Which strain along [11-20] under uniaxial stress brings the transverse strain of Ga4In2SbAs5 (P3m1) to a set value?

For Ga4In2SbAs5 (P3m1), find the strain along [11-20] under uniaxial stress that gives a transverse strain of −0.355 %, to within 0.050 %. You compute each setting with PET-OMat-S in UPET. For this task, you pick your runs from -2, -1, +1 and +2 % and from nothing else.

You start at +2 % and obtain −0.515 %. The current value is too low. From physics we know that a crystal that is stretched in one direction usually shrinks across it, so +1 % is the sensible next choice. It yields −0.265 %. None of the available settings works. The results for +1 % and +2 % enclose the target of −0.355 %, and both lie outside the tolerance. Of the two, +1 % comes closest with −0.265 %. A linear estimate places the target at about +1.4 %.